### Searching over pressure for a target volume per atom in Al4GaInN6 (P3m1)

The task is to find the pressure at which Al4GaInN6 (P3m1) has a volume per atom of 11.471 Å³. A result within 0.030 Å³ counts. We use PET-OMat-S in UPET 0.3.1. Runs are possible at 0, 2.5, 5, 7.5 and 10 GPa, and at no other setting.

We begin with a run at 0 GPa. It returns 11.656 Å³.

So far the value is too high. Since pressure lowers the volume per atom, the search moves to 2.5 GPa. That run gives 11.492 Å³. The result lies within the tolerance. The search is over after two runs.